### Determination of the pressure yielding a specified band gap for MgGa2O4 (spinel)

For MgGa2O4 (spinel), the pressure that brings the band gap to 3.168 eV within 0.010 eV was sought through calculations with PBE in CP2K 2026.2. Only the values 0, 1.5, 3 and 6 GPa can be sampled in the calculations.

The search was begun at 0 GPa, where 2.902 eV was obtained.

Since the first run, at the outermost setting, gave too low a value, only one direction was left open. Accordingly, 1.5 GPa was examined next, and 2.972 eV was obtained.

A straight line through the last two runs reaches the target at about 5.7 GPa. The nearest available setting, 6 GPa, gave 3.173 eV.

This meets the target of 3.168 eV: at 6 GPa, 3.173 eV is obtained. The search required three runs.